Our aim was to tune the shear strain between [010] and [001] until the mean nearest-neighbour distance of Ag3Sn (Pmmn) came within 0.0010 Å of 2.9151 Å. All runs were done in SIESTA with PBEsol. The runs were limited to 0, +1.5, +3 and +4.5 %, so no other settings were available to us.

The first run, at 0 %, gives 2.9206 Å.

The value from the first run, at the extreme setting, was too high. With only one direction left to go, we moved on to +3 %. This run gave 2.9046 Å.

From a straight line through the last two runs we expect the target at about +1.0 %. The nearest setting is +1.5 %, giving 2.9158 Å.

This is close enough to 2.9151 Å, and we are done after three runs.

All of the runs described so far are summarised in the table below, in the order in which they were made.

| strain (%) | mean nearest-neighbour distance (Å) |
|---|---|
| 0 | 2.9206 |
| 3 | 2.9046 |
| 1.5 | 2.9158 |